**The electron affinity of films that contain lead: a targeted screening**

This search looks among 13 films that contain lead for one whose electron affinity is 3.23 eV within 0.09 eV, calculating candidates one by one with PBE0@PBE in GPAW 26.7.0. Before these calculations, the structures had been relaxed with PBEsol. Earlier calculations provide the band gap for every candidate, as summarised below.

| candidate | crystal structure | film | band gap (eV) |
|---|---|---|---|
| BaPbTe2(110) | – | 10 Å, Pb at the surface | 1.947 |
| CdPbS2(10-10) | R-3m | 5.8 Å | 2.533 |
| PbF2(010) | Pnma | 9.6 Å | 6.263 |
| Ge2SnPb3Te6(110) | – | 10 Å, Ge at the surface | 1.342 |
| Pb3TeSe2(110) | I4/mmm | 6.2 Å | 2.060 |
| Ca2PbF6(10-10) | P-3m1 | 6.8 Å | 6.797 |
| PbTe(110) | rock salt | 13.6 Å | 1.798 |
| SnPbSeS(11-20) | R3m | 4.2 Å | 2.569 |
| Ba2PbO4(001) | I4/mmm | 19.9 Å | 3.140 |
| Pb3SeS2(110) | I4/mmm | 9.0 Å | 1.976 |
| Pb3Te2Se(110) | I4/mmm | 9.5 Å | 1.718 |
| CaPbTe2(11-20) | R-3m | 4.5 Å | 3.513 |
| WPbO4(001) | I4_1/a | 9.0 Å | 5.081 |

The choice of candidates was guided by earlier results for films that contain lead, in which a larger band gap mostly came with a smaller electron affinity. For the first candidate, Pb3SeS2(110), the calculation gives 3.04 eV. With the result too low, the search moves to Pb3Te2Se(110), whose band gap of 1.718 eV is smaller, and obtains 3.27 eV. That places it within the tolerance, and the search concludes after two runs.